Using PBE in VASP 6.6.1, the pressure is varied until the lattice parameter c of Ba2CdGeO5 (Pmm2) lies within 0.010 Å of 4.221 Å. The available settings were limited to 0, 3, 6 and 12 GPa.

The search begins at 0 GPa, with a result of 4.488 Å.
It is known that pressure usually shortens the lattice parameters. With the current value too high, this points to 3 GPa, and the result there is 4.398 Å.
Linear estimation from the last two runs gives about 8.9 GPa. At 6 GPa, the closest setting available, the result is 4.329 Å.
A straight line through the last two runs reaches the target at about 10.7 GPa. The nearest available setting is 12 GPa, which gives 4.221 Å.
Here the target of 4.221 Å is met within the tolerance, after four runs in total.